At which share of Zr replaced by Pd does the mean nearest-neighbour distance of ZrCu (CsCl type) reach 2.6513 Å? A deviation of 0.0080 Å is allowed. The runs use EAM in LAMMPS. The settings at which a calculation may be performed are restricted to 0, 25, 50, 75 and 100 %.

The first run is at 0 %. It gives 2.7627 Å. The first value was too high. It came from a setting at the end of the range. Every other setting lies on the same side. We try 50 % and get 2.6881 Å. Draw a straight line through the last two results. It meets the target near 75 %. The closest setting is 75 %, which gives 2.6461 Å. The target is 2.6513 Å, and this is within the tolerance. We stop here.